Matching a required band gap of AlGaIn2S6 (P-6m2) through the pressure

This search looked for the pressure that gave AlGaIn2S6 (P-6m2) a band gap of 1.15 eV, within 0.01 eV. The band gap was calculated with HSE06@PBE, using GPAW. Before these calculations, all structures had been relaxed with PBE. Because runs were possible at 0, 0.5, 1 and 1.5 GPa only, the search was restricted to this set of settings.

I started at 0.5 GPa, which gave 1.07 eV. The value was below the target. Since one run could not show the direction, a second run was made at 1 GPa, which gave 1.11 eV. From a straight line through the two most recent runs, the target lay at about 1.50 GPa. The next run was made at 1.5 GPa, the nearest available setting, and gave 1.15 eV. Since this lay within the tolerance, no further runs were needed, and three runs had been made in total.